The mean nearest-neighbour distance of Al2GaInO6 (Cm) as a function of biaxial strain in the (100) plane

To pin down the biaxial strain in the (100) plane at which Al2GaInO6 (Cm) had a mean nearest-neighbour distance of 1.840 Å, within 0.001 Å, a series of PBEsol runs was made in VASP. Only a fixed set of settings was available for the simulations: 0, +1.5, +3 and +4.5 %.

At 0 %, the starting point, the result was 1.828 Å.
With the current value too low, the search drew on a basic fact: stretching a crystal usually moves its atoms apart. Following it, the next run was made at +3 % and gave 1.847 Å.
A straight line through the last two runs reached the target at about +1.9 %. The nearest available setting was +1.5 %, which gave 1.839 Å.
This matched 1.840 Å closely enough, and the search was complete.